Finding the right strain along [1-100] under uniaxial stress for the density of CrMoN2 (P-3m1)

The question was at which strain along [1-100] under uniaxial stress the density of CrMoN2 (P-3m1) reaches 7.79 g/cm³, to within 0.01 g/cm³. I've tried to answer it with PET-OMat-S calculations in UPET 0.3.1. Bear in mind that the only settings available for runs are 0, +0.75, +1.5 and +2.25 %.

The first run, at +1.5 %, gave 7.82 g/cm³.

So far the value had come out too high. As stretching a crystal usually lowers its density, the sensible next step was +2.25 %, and that run gave 7.79 g/cm³.

That falls within the tolerance, so no further runs were needed.